# Selecting from crystals of space group I-4m2 by formation energy

The task: find one of 16 crystals of space group I-4m2 whose formation energy is -2.03 eV/atom, within 0.10 eV/atom. We calculate candidates one by one with PBE in the unnamed code.

We already know the mean nearest-neighbour distance of every candidate from earlier calculations. Here they are.

| candidate | mean nearest-neighbour distance (Å) |
|---|---|
| Cd3TeS2 | 2.63 |
| Zn3TeS2 | 2.43 |
| RuMoN | 2.06 |
| TiWO4 | 1.97 |
| LuNbSiGeO8 | 1.78 |
| MnAuSb | 2.79 |
| Hg3TeS2 | 2.66 |
| LaTa2CuO7 | 2.03 |
| RbGaF4 | 2.00 |
| CsGaF4 | 2.02 |
| NbFeO4 | 1.98 |
| GeBiSbTe4 | 3.05 |
| GeAs2Te2S2 | 2.70 |
| GdV2BiO8 | 1.84 |
| RbHg2AsSe | 2.82 |
| Tl5BiSb4 | 2.95 |

Earlier data on crystals of space group I-4m2 show a trend. Those with a larger mean nearest-neighbour distance mostly also have a higher formation energy. We let this trend guide the search. The first candidate is TiWO4. Its formation energy comes out as -2.36 eV/atom. Below the target. Next comes RuMoN, with a larger mean nearest-neighbour distance of 2.06 Å. It gives 0.08 eV/atom. The last two results give a linear estimate: a mean nearest-neighbour distance of about 1.98 Å. We take NbFeO4, at 1.98 Å, as the nearest remaining candidate. It gives -2.05 eV/atom. This is the crystal we are looking for, so the search ends.